Calculations in VASP with rev-vdW-DF2 are used here. They should find the biaxial strain in the (0001) plane at which BP (P-6m2) reaches a strain normal to the plane of 0.121 %, within 0.010 %. For this search, the available settings are -2, -1, +1 and +2 %. Values in between cannot be calculated.

The first run, at -1 %, gives -0.117 %. This falls short of the target. A single point cannot show the way. At +1 %, the second run gives 0.076 %. The change helped, but the target is not reached yet. Next is +2 %, further along. It gives 0.118 %. This is within the tolerance. The search ends.